Aim of this experiment: find, among 8 crystals of space group Fm-3m, one with a Young's modulus of 42.7 GPa (tolerance 8.0 GPa). Method: PET-OMAD-S in UPET, one candidate after the other.

Earlier calculations already give the volume per atom for every candidate. These values are collected in the following table.

| candidate | volume per atom (Å³) |
|---|---|
| K2NaInF6 | 15.887 |
| Ba3Sr | 56.226 |
| NaSbF6 | 18.788 |
| Rb2NaRhF6 | 15.278 |
| Li6MgCl8 | 17.562 |
| LiPt7 | 14.540 |
| NbVIr6 | 14.142 |
| KW3 | 17.138 |

Previous results for crystals of space group Fm-3m suggest a rule we can use here: a larger volume per atom mostly comes with a lower Young's modulus. We pick candidates accordingly. For LiPt7, the first candidate, the Young's modulus is 227.3 GPa. The result is above the target. We therefore choose a candidate with a larger volume per atom, namely NaSbF6 (18.788 Å³), and obtain 23.5 GPa. A straight line through the two latest points gives a volume per atom of about 18.388 Å³. The nearest candidate left is Li6MgCl8 (17.562 Å³), which gives 45.9 GPa. That meets the target of 42.7 GPa, so the search stops with this crystal.